For FeCoAgPb (F-43m), the pressure was sought at which the volume per atom equals 15.8 Å³ to within 0.1 Å³, using the chgnet package with CHGNet 0.3.0. Runs can be carried out at 0, 3, 6 and 12 GPa and at no other settings.

An initial calculation at 6 GPa resulted in 16.0 Å³. Because pressure lowers the volume per atom, a result that is too high indicates on which side the next setting lies. 12 GPa was therefore run, giving 15.4 Å³. Between 6 GPa and 12 GPa, two adjacent settings, the target of 15.8 Å³ is crossed, but neither result is close enough to it. The nearest value is 16.0 Å³, for 6 GPa. By linear interpolation, the target would be reached at about 8.0 GPa.